We want to find the share of Sn replaced by Si at which GeSn (zinc blende) has a mean nearest-neighbour distance of 2.48 Å, with a tolerance of 0.01 Å. To do this, we run PET-MAD-S 1.6 calculations in UPET at several settings. Only a fixed set of settings is available for the runs, namely 0, 25, 50, 75 and 100 %.

To start, we try 75 %, which gives 2.45 Å. That is lower than we want. One run alone does not show which way the setting should change, so a second run follows at 25 %, giving 2.52 Å. The last two runs define a straight line, and it meets the target at about 54 %. Since 50 % is the nearest setting we can use, we run there and find 2.49 Å. This meets the target within the tolerance, and the search stops here. All together, three runs were made.